**Searching sheets that contain cadmium for a given ionisation energy**

Among 9 sheets that contain cadmium, one is sought whose ionisation energy is 7.0 eV, within 0.1 eV. Each candidate is calculated in turn, using rev-vdW-DF2 in Quantum ESPRESSO 7.5.

Earlier calculations give the band gap for every candidate. They are listed below.

\begin{tabular}{lrr}
\hline
candidate & form & band gap (eV) \\
\hline
CdPb3O4 & 2 layers & 1.348 \\
CdI2 & 3 layers & 2.226 \\
CdMoTeO6 & single layer & 3.197 \\
CdPTe3 & 2 layers & 0.578 \\
CdPbBr4 & 2 layers & 2.689 \\
CdH2O2 & 2 layers & 1.901 \\
CdSnCl4 & 2 layers & 2.915 \\
CdSnP2S6 & 2 layers & 1.558 \\
CdPSe3 & 2 layers & 1.154 \\
\hline
\end{tabular}

Earlier results for sheets that contain cadmium show that those with a larger band gap mostly have a higher ionisation energy. This guides the choice.

The search starts with CdPSe3. It gives 5.8 eV. Since this is too low, CdH2O2 is chosen next. Its band gap, 1.901 eV, is larger. It gives 4.5 eV. Against the rule of thumb, CdH2O2 moved the result away from the target. So the band gap is only a rough guide. The search goes on. Since the result is too low, we pick a crystal with a larger band gap, namely CdSnCl4 (2.915 eV), and get 7.0 eV. This crystal is the one sought. The search took three runs.